# Tuning the volume per atom of CoRu7 (P4/mmm) by strain along [001] under uniaxial stress

This search aimed to find the strain along [001] under uniaxial stress that brings the volume per atom of CoRu7 (P4/mmm) to 13.63 Å³, within 0.01 Å³. All runs used GFN1-xTB in tblite. Only the settings -0.8, 0, +0.8 and +1.6 % were available for the runs.

Starting at -0.8 %, we obtained 13.49 Å³. Because stretching a crystal usually gives it more volume and the last result was too low, the next setting followed directly: 0 %. Its run gave 13.54 Å³. A straight line through the last two runs reached the target at about +1.44 %. The nearest available setting was +1.6 %, which gave 13.63 Å³. This was close enough to 13.63 Å³, which ended the search after three runs.